Search for the biaxial strain in the (001) plane that gives AlGa2N3 (Imm2) a target minimum direct gap

The question is at which biaxial strain in the (001) plane the minimum direct gap of AlGa2N3 (Imm2) reaches 2.31 eV, within 0.01 eV. Calculations with PBEsol in the unnamed plane-wave code answer it. No runs can be made at settings other than 0, +0.5, +1 and +1.5 %.

A first run at 0 % gives 2.41 eV. Step one took the extreme setting. The value came out too high. This leaves settings on a single side. +0.5 % is chosen next. The result is 2.40 eV. Moving on in the same direction, the next run is at +1.5 %. The result is 2.31 eV. This matches the target of 2.31 eV closely enough. The search ends.